## Finding the thickness of a film with (100) faces that gives NiRu (C2/m) the wanted density of states near the Fermi level

We seek the thickness of a film with (100) faces at which NiRu (C2/m) attains a density of states near the Fermi level of 1.767 states/eV per atom to within 0.030 states/eV per atom, determining it through LDA calculations in VASP 6.6.1. Because runs can be performed only at 4.2, 8.3, 12.5 and 16.7 Å, the discussion that follows is confined to these settings.

At 16.7 Å, the initial calculation yields 1.227 states/eV per atom. A value that is too low at the very end of the range leaves only the settings on one side to be tried, and the search accordingly moved to 8.3 Å, where the result was 1.366 states/eV per atom. Moving in the right direction without yet reaching the target, the search proceeds to 4.2 Å, where the result is 1.758 states/eV per atom. Since this meets the target of 1.767 states/eV per atom within the tolerance, the search ended here, having required three runs in all.